The task is to find, among 11 films that contain indium, a crystal with an ionisation energy of 5.230 eV, give or take 0.030 eV. We compute the candidates one by one with revPBE+D3(BJ) in CP2K 2026.2. All crystal structures had been relaxed with PBE before these calculations. For each candidate, the band gap is known from earlier calculations:

```
candidate	crystal structure	film	band gap (eV)
InBP2(11-20)	R3m	7.4 Å	0.641
Al2GaIn2P5(11-20)	R3m	6.0 Å	0.721
InAs(110)	zinc blende	8.7 Å	0.855
GaInO3(100)	C2/m	6.5 Å	1.868
In5AsP4(100)	I-4m2	8.5 Å	1.131
GaInCu2O4(11-20)	P-3m1	8.0 Å	0.182
GaIn4Sb3As2(11-20)	R3m	4.5 Å	1.282
InN(11-20)	wurtzite	7.1 Å	0.583
GaInAsN(11-20)	P3m1	5.6 Å	0.273
InAlN2(11-20)	P3m1	10.0 Å	1.059
AlGaInP3(010)	Cm	6.0 Å	0.737
```

Among films that contain indium, band gap and ionisation energy mostly rise together: a larger band gap tends to mean a higher ionisation energy. This guides our choice.

The search begins with Al2GaIn2P5(11-20). The result is 5.558 eV. Too high. Next is InN(11-20), whose band gap is smaller, at 0.583 eV. The result is 5.257 eV. That is the crystal we were after. The search ends.